Crystals that contain indium with a given Young's modulus

For 13 crystals that contain indium, the question is which one has a Young's modulus of 136.56 GPa within 8.00 GPa. Runs use PET-MAD-S 1.6 with UPET, one crystal at a time.

The table lists the volume per atom of every candidate, taken from earlier calculations.

```
candidate,volume per atom (Å³)
ScAlIn2N4 (I-42m),13.90
AlInBAs3 (Cm),20.97
Sc4InN5 (C2/m),11.56
CaLiIn2 (F-43m),23.82
Al2InBi2As (Cm),30.60
In4N3F3 (C2),14.01
Al3GaInSb5 (R3m),30.46
AlGaInH9 (P3m1),11.35
In5Sb2As2P (R3m),30.34
RbSrInP2 (P-4m2),37.38
GaIn4Sb3As2 (Imm2),30.89
In3AsPN (Imm2),22.64
GaInO3 (P6_3/mmc),11.49
```

In earlier results for crystals that contain indium, those whose volume per atom is larger mostly have a lower Young's modulus. The selection follows this rule, restricted to crystals that contain indium.

ScAlIn2N4 comes first and gives 174.83 GPa. Above target, so a larger volume per atom is needed. AlInBAs3, at 20.97 Å³, gives 115.95 GPa. Too low: the search moves to a smaller volume per atom, choosing In4N3F3 (14.01 Å³). The result is 133.41 GPa. With this result the crystal meets the target of 136.56 GPa, after three runs in all.